# Finding the share of S replaced by Se at which CdS (zinc blende) reaches a given band gap

Problem: find the share of S replaced by Se for which the band gap of CdS (zinc blende) equals 0.83 eV within a tolerance of 0.03 eV. Calculations use PBEsol+D3 in SIESTA. Consider only 0, 25, 50, 75 and 100 %, since runs at any other setting are not possible here.

The run at 0 % returns 1.26 eV. At the outermost setting the value is too high. The remaining candidates all lie on one side, and the next is 25 %. This run gives 1.08 eV.

From the last two runs, a linear estimate gives 60 %. The run at the nearest setting, 50 %, yields 0.92 eV. Drawing a straight line through the last two results puts the target near 64 %. The closest setting available is 75 %. It gives 0.81 eV. This lies within the tolerance, and the search ends.